Calculations with PBEsol in VASP are used to locate the pressure at which the maximum zone-centre phonon frequency without LO shift of NbAlRu2 (Heusler) reaches 322.1 cm⁻¹ to within 1.0 cm⁻¹. Runs are limited to 0, 3, 6, 9 and 12 GPa, and no intermediate settings are available.

The first run, at 0 GPa, gives 308.4 cm⁻¹.

A value that is too low at the outermost setting leaves only one direction for the search. The next run therefore used 6 GPa, and the value obtained was 321.6 cm⁻¹. The result is within the tolerance of the target value, so no further runs are needed.